# Finding the thickness of a film with (10-10) faces at which AlP (wurtzite) has the desired ionisation energy

This search concerns AlP (wurtzite): which thickness of a film with (10-10) faces brings its ionisation energy to 5.693 eV, within 0.005 eV? Each run is a calculation with PBE in Quantum ESPRESSO 7.5. The runs are restricted to the settings 6.7, 10.1, 13.5 and 16.8 Å. Intermediate values cannot be computed.

Starting at 6.7 Å, the result is 5.757 eV. Since the first run was made at an extreme setting and returned a value that was too high, the search can continue in one direction only. The next run used 13.5 Å and gave 5.675 eV.

With the target between the values at 6.7 Å and 13.5 Å, the next setting is 10.1 Å. It yields 5.695 eV. The run at 10.1 Å gives 5.695 eV, which meets the target. Three runs were needed in total.

A summary of the runs, in the sequence in which they were made, is given below.

```
thickness (Å),ionisation energy (eV)
6.7,5.757
13.5,5.675
10.1,5.695
```